This search uses PBEsol in Quantum ESPRESSO to calculate the band gap of 10 crystals that contain indium, one at a time, until one comes to 2.072 eV within 0.100 eV. For the record, PBE was used to relax the crystal structures before these values were calculated. Here is the mean atomic mass of every candidate, which is known beforehand.

```
candidate,structure,mean atomic mass (u)
La3InB,Pm-3m,108.47
In2AsP,P3m1,83.88
LaIn3B4O12,R32,35.93
ScInN2,P4/mmm,46.95
Zr3Ti3In2C2,P4mm,67.09
YIn3N4,Pm-3m,61.17
AlIn2As3,I-4m2,80.23
ScAl2InN4,Pm,33.72
YSc3InN5,R3m,40.86
ScInF6,P-3m1,34.22
```

Previous results for crystals that contain indium point to a simple pattern. Where the mean atomic mass is higher, the band gap is mostly smaller, and the search follows that.

1. Candidate one is YSc3InN5, and it gives 0.468 eV.
2. Below target. Next is ScAl2InN4, chosen for its lower mean atomic mass (33.72 u), and it gives 2.037 eV.

This crystal fits the target, and the search ends here.